The question here is at which pressure the mean nearest-neighbour distance of ZnCdSeS (P3m1) reaches 2.421 Å, within 0.005 Å, and we answer it with PBEsol calculations in GPAW 26.7.0. Now, runs can be done at 0, 2, 4 and 6 GPa, but not at any other setting.

Beginning at 0 GPa, the result is 2.438 Å.

The value so far is too high, and since pressure usually brings the atoms closer together, the next setting to try is 2 GPa, which gives 2.411 Å.

Neither neighbouring setting does the job. The result for 0 GPa and the one for 2 GPa bracket the target of 2.421 Å, but both are outside the tolerance, so the search stops without a match. The nearer one is 2 GPa, at 2.411 Å, and interpolating linearly between them puts the target at about 1.3 GPa.